### Tuning the density of GeSnO3 (C2/m) through the biaxial strain in the (001) plane

To find the biaxial strain in the (001) plane that gives GeSnO3 (C2/m) a density of 5.87 g/cm³ (within 0.01 g/cm³), I ran VASP 6.6.1 with r2SCAN+D3(BJ) at several settings. The calculations can only be done at -1.5, -0.75, 0, +0.75 and +1.5 %, so those are the values to pick from.

I started at 0 %. That gave 5.85 g/cm³.

So far the value is too low. Since stretching a crystal usually lowers its density, the next setting should be -0.75 %. It gives 5.87 g/cm³.

This lies within the tolerance of the target. The search took two runs.